**Screening crystals of three elements for a target effective hole mass**

Among 11 crystals of three elements, I looked for one with an effective hole mass of 0.48 mₑ within 0.02 mₑ, calculating the effective hole mass with RPBE in PySCF for one candidate at a time. The crystal structures were relaxed beforehand with PBEsol. Table 1 lists the band gap of each candidate, taken from earlier calculations.

```json
[
  {"candidate": "Al3SbAs2 (P3m1)", "band gap (eV)": 0.739},
  {"candidate": "CaPbTe2 (R-3m)", "band gap (eV)": 1.519},
  {"candidate": "PbTiO3 (cubic perovskite)", "band gap (eV)": 1.516},
  {"candidate": "LiAgCl2 (P4/mmm)", "band gap (eV)": 1.463},
  {"candidate": "TiSnO3 (cubic perovskite)", "band gap (eV)": 1.077},
  {"candidate": "Al4AsP3 (R3m)", "band gap (eV)": 1.458},
  {"candidate": "Cd2PbS3 (Cc)", "band gap (eV)": 1.967},
  {"candidate": "TiCdN2 (R-3m)", "band gap (eV)": 0.845},
  {"candidate": "ZrSn3C4 (P-43m)", "band gap (eV)": 1.788},
  {"candidate": "Sc5GaN6 (P2/m)", "band gap (eV)": 0.352},
  {"candidate": "BiSbTe3 (Pnma)", "band gap (eV)": 0.315}
]
```

I chose candidates using a trend seen in earlier results for crystals of three elements: those with a larger band gap mostly also have a larger effective hole mass.

The first candidate was CaPbTe2, for which I obtained an effective hole mass of 0.25 mₑ. The result lies below the target, which calls for a larger band gap. I took Cd2PbS3, at 1.967 eV, and its calculation gave 1.06 mₑ. Since the result is above the target, the next candidate was ZrSn3C4, with a smaller band gap of 1.788 eV. This gave 0.73 mₑ. The search did not yield a crystal with the target value of 0.48 mₑ. From the trend in my results and the rule I followed, the band gap of such a crystal should lie between 1.519 eV and 1.788 eV, but no candidate that I have not yet computed falls there. The closest was CaPbTe2, with 0.25 mₑ.